The goal is to find the pressure at which the density for Cu3AgO2 (R-3m) comes to 7.1 g/cm³, within 0.1 g/cm³. I ran PBEsol calculations in VASP 6.6.1 at several settings. Runs are limited to 0, 4, 8 and 16 GPa, and no other settings are available.

I started at 0 GPa and got 6.6 g/cm³. The current value is too low, and pressure raises the density. That makes 4 GPa the sensible next step. It gave 6.9 g/cm³. A straight-line fit to the last two runs points to about 6.7 GPa. The nearest setting is 8 GPa, with a result of 7.2 g/cm³. Good enough, as it's inside the tolerance, and the search ends there.